### Matching a wanted volume per atom within crystals of three elements

Which of 11 crystals of three elements has a volume per atom of 20.01 Å³, within 0.40 Å³? We calculate the volume per atom for one candidate at a time with SevenNet-l3i5 in SevenNet.

We already know the mean atomic mass of each candidate. The values follow.

\begin{tabular}{lrr}
\hline
candidate & structure & mean atomic mass (u) \\
\hline
SbAsO5 & C2/c & 40 \\
Co2IrSi6 & P-3m1 & 53 \\
HfGeO3 & cubic perovskite & 60 \\
Cd2Re2O7 & Fd-3m & 64 \\
Pd2NCl & P4\_2 & 66 \\
NaCoO2 & R-3m & 28 \\
Sc5In2N7 & C2/m & 39 \\
Zn5TeS4 & I-4m2 & 58 \\
TaNb3O8 & P2/m & 49 \\
ZrNiO3 & R3c & 40 \\
HfSi5Ge6 & C2 & 63 \\
\hline
\end{tabular}

Earlier results for crystals of three elements show that those with a higher mean atomic mass mostly have a larger volume per atom. This guides the choice of the next candidate.

The first candidate is TaNb3O8, with a volume per atom of 12.26 Å³. This is too low, so the next candidate has a higher mean atomic mass: Pd2NCl, at 66 u. It gives 20.11 Å³. The search therefore ends with this crystal as the one sought.